We look for a crystal with a minimum direct gap of 1.1 eV, give or take 0.1 eV, among 9 crystals that contain tungsten. The calculations use optB88-vdW in VASP and are done for one candidate at a time. Before these calculations, the structures were relaxed with a different method, PBE.

The following table gives the known mean atomic mass of each candidate.

```
candidate  structure  mean atomic mass (u)
HfWO5         Pmn2_1                  63.2
TiWO5           Pmm2                  44.5
Li2TiWO6          R3                  34.2
Na2WO4          Cmcm                  42.0
Li2WSnO6          R3                  41.2
Li2HfWO6          R3                  47.2
TiWO5         Pmn2_1                  44.5
WS3          P-42_1m                  70.0
Li2ZrWO6          R3                  38.5
```

For crystals that contain tungsten, earlier results suggest that the minimum direct gap tends to be smaller when the mean atomic mass is higher. We let this guide the search. Our first choice is Li2TiWO6, which gives 3.0 eV. Since the value is too high, we look for a higher mean atomic mass. Li2HfWO6, at 47.2 u, gives 3.1 eV. This goes against our rule of thumb: Li2HfWO6 lies further from the target. Clearly the mean atomic mass does not decide everything, and the search goes on. Since the value is too high, we look for a higher mean atomic mass. HfWO5, at 63.2 u, gives 1.1 eV. The result fits the target of 1.1 eV, so this is the crystal we wanted. In all, the search took three runs.